Which of the 14 crystals that contain aluminium reaches a band gap of 1.32 eV, within 0.06 eV? We answer this by calculating candidates one at a time with PBE+D4 in CP2K.

The table below lists the formation energy of each candidate, taken from earlier calculations.

```
candidate           formation energy (eV/atom)
Al2AsP (Cm)                              −0.51
SrZnAlSi2 (P3m1)                         −0.16
AlGa2As2P (I-4m2)                        −0.38
Al3GaSb3P (Amm2)                         −0.17
AlGa2In3Sb6 (P31m)                       −0.03
Al3SbAs2 (Cm)                            −0.27
AlGaTeSe (P3m1)                          −0.48
Al3Ga4Sb3N4 (Cm)                         −0.33
Al2InSb2As (P3m1)                        −0.15
Al3GaInSb5 (Cm)                          −0.09
Al3Ga2InAs6 (Cm)                         −0.33
Li2AlGaO4 (Pc)                           −2.43
Al3Ga2InAs2P4 (Cm)                       −0.41
AlGaIn3Sb5 (Cm)                          −0.07
```

Within crystals that contain aluminium, earlier results link a higher formation energy to a smaller band gap in most cases. This relation shapes the choice of candidates.

We started with Al2AsP, which gives 1.46 eV. Too high. We therefore moved to a higher formation energy and took Al3Ga2InAs2P4, with −0.41 eV/atom. It yields 1.29 eV. With this value inside the tolerance, the search is complete and this crystal is the answer.